The aim was to find the biaxial strain in the (0001) plane that brings the band gap of LiAlO2 (R-3m) to 6.368 eV, within 0.030 eV. The calculations used PBEsol in VASP 6.6.1. Only the settings -0.75, 0, +0.75 and +1.5 % can be computed.

We started at +0.75 % and obtained 6.156 eV. Since one run alone gives no direction and the value was too low, a second run followed at +1.5 %. It yielded 5.945 eV.

A linear estimate from the last two runs places the target near 0.00 %. We used the nearest available setting, 0 %, and obtained 6.370 eV. This meets the tolerance. In total, the search required three runs.

The table that follows reports each run in the order of calculation.

```
strain (%)	band gap (eV)
0.75	6.156
1.5	5.945
0	6.370
```